## Screening of crystals that contain indium for a specified shear modulus

The task is to find which of 12 crystals that contain indium has a shear modulus of 22.3 GPa, to within 3.0 GPa. The shear modulus is calculated for one candidate at a time with r2SCAN in VASP. Previous calculations provide the volume per atom for each candidate, as follows.

| candidate | structure | volume per atom (Å³) |
|---|---|---|
| AlInO2 | I4mm | 15.002 |
| AgInTe2 | P-4m2 | 34.027 |
| In3CuP2Te2 | P-4m2 | 27.922 |
| In4As3P | Pmm2 | 27.757 |
| InTlS2 | I4/mcm | 26.127 |
| Sc4InN5 | Immm | 11.719 |
| InAg3 | P-6m2 | 18.846 |
| ScInO3 | cubic perovskite | 13.012 |
| InW3 | Fm-3m | 16.906 |
| In2CuAsTe2 | I-4m2 | 29.714 |
| InNiSn | half-Heusler | 19.562 |
| Ba2InOsO6 | Fm-3m | 14.050 |

Past results for crystals that contain indium suggest that a larger volume per atom mostly means a lower shear modulus, and this is used to guide the search.

Starting with In3CuP2Te2, the shear modulus comes out at 27.4 GPa. Being too high, this points towards a larger volume per atom. The candidate In2CuAsTe2, with a volume per atom of 29.714 Å³, gives 23.8 GPa. This crystal fits the target, and the search stops here.